Calculations with LDA in VASP serve to locate the thickness of a film with (100) faces at which Y2ScInN4 (I-4m2) reaches a minimum direct gap of 1.10 eV, within 0.01 eV. Relaxation of the crystal structures had been done beforehand with PBE. The available settings were limited to 4.8, 7.2, 9.6 and 12 Å.

At 4.8 Å, the first run yields 0.98 eV. Starting at the edge of the range produced a result that was too low. The search therefore continues on the one remaining side with 7.2 Å, for which the calculation gives 1.02 eV. The last step went the right way but not far enough, so the next run is at 12 Å, further on. It gives 1.10 eV. Here the target of 1.10 eV is met within the tolerance, after three runs in total.